### Adjusting the pressure to obtain a given maximum zone-centre phonon frequency without LO shift in TiSi (Cmmm)

The aim here is to find the pressure that gives TiSi (Cmmm) a maximum zone-centre phonon frequency without LO shift of 376.47 cm⁻¹ within 1.00 cm⁻¹. All calculations were done with PBEsol in GPAW. Only 0, 2.5, 5 and 7.5 GPa can be used as settings.

I started at 5 GPa, which gives 385.74 cm⁻¹. The first result exceeds the target. To find out which way to go, I made a second run at 0 GPa and obtained 365.77 cm⁻¹.

A linear estimate from the last two points gives about 2.7 GPa, so I chose the nearest available setting, 2.5 GPa. This yields 376.13 cm⁻¹. That is close enough to the target of 376.47 cm⁻¹, and no further runs were needed.

The following table gives the complete sequence of runs described above.

```
pressure (GPa)  max. phonon at Γ, no LO shift (cm⁻¹)
5                                             385.74
0                                             365.77
2.5                                           376.13
```